# Target surface energy in films that contain gallium

Among 13 films that contain gallium, the target is a surface energy of 1.58 J/m² to within 0.06 J/m². Calculations use PET-MAD-S 1.6+D3(BJ) in UPET 0.3.1 and treat one candidate at a time.

The table below lists the mean nearest-neighbour distance of every candidate, taken from earlier calculations.

| candidate | crystal structure | film | mean nearest-neighbour distance (Å) |
|---|---|---|---|
| GaRu2P(100) | P2_1 | 14.1 Å | 2.32 |
| GaInSb2(11-20) | R3m | 6.7 Å | 2.68 |
| Al3GaSb4(11-20) | R3m | 8.8 Å | 2.64 |
| AlGaSbP(11-20) | R3m | 4.1 Å | 2.38 |
| Ga2InSb3(100) | Imm2 | 6.6 Å | 2.66 |
| GaN(10-10) | wurtzite | 8.4 Å | 1.87 |
| GaCu2BSe4(100) | I-4 | 10.8 Å | 2.16 |
| GaIn5P6(10-10) | P31m | 6.2 Å | 2.46 |
| GaAs(110) | zinc blende | 22.0 Å | 2.43 |
| Ga2BiSb(110) | I-42d | 4.5 Å | 2.65 |
| GaAgSe2(110) | I-42d | 6.4 Å | 2.41 |
| AlGa4As5(11-20) | R3m | 8.0 Å | 2.43 |
| Ga4InAs5(100) | I-4 | 4.6 Å | 2.53 |

Earlier results show a trend for films that contain gallium. Those whose mean nearest-neighbour distance is larger mostly have a lower surface energy, and this guides the selection. We start with AlGaSbP(11-20): 0.68 J/m². Too low. Next is GaCu2BSe4(100), whose mean nearest-neighbour distance is smaller at 2.16 Å. Result: 1.09 J/m². From a straight line through the last two points, the target lies at a mean nearest-neighbour distance of about 1.90 Å, so GaN(10-10), the nearest remaining candidate at 1.87 Å, is next and gives 2.07 J/m². After three runs, the search ends without a match. The results and the guiding rule place the required mean nearest-neighbour distance between 1.87 Å and 2.16 Å, but no untried candidate falls in that interval. The nearest value came from GaN(10-10), with 2.07 J/m².